# Setting the share of Si replaced by Sn to obtain a given lattice parameter a for SiGe (wurtzite)

To find where the lattice parameter a of SiGe (wurtzite) equals 4.0074 Å within 0.0300 Å, we vary the share of Si replaced by Sn and calculate each setting with PET-OMat-S in UPET. We compute this quantity only at 0, 33.3, 50, 83.3 and 100 %.

We start at 50 % and obtain 4.1553 Å. This is too high, and a single run does not show which way to go, so we add a second run at 33.3 %, which gives 4.0833 Å. Drawing a straight line through the two latest results places the target at about 16 %. At the nearest setting, 0 %, we find 3.9489 Å. Between 0 % and 33.3 %, two adjacent settings, the result passes through the target of 4.0074 Å without either run landing within the tolerance. The better of the two is 0 %, at 3.9489 Å. A linear estimate puts the crossing at roughly 14 %.

The table below lists all runs described above in the order in which we performed them.

```
share replaced (%)   a (Å)
50                  4.1553
33.3                4.0833
0                   3.9489
```